Here's the question. At what biaxial strain in the (001) plane does the density of TiC (rock salt) reach 4.825 g/cm³, within 0.010 g/cm³? We answer it with r2SCAN calculations in the unnamed plane-wave code. The choices are -1.2, 0, +1.2 and +2.4 %. Those are the only settings we can run.

We start at 0 %. That gives 4.907 g/cm³. So far the value is too high. We know that stretching a crystal usually lowers its density. So the next setting is +1.2 %. It gives 4.819 g/cm³. That is inside the tolerance. We end the search after two runs.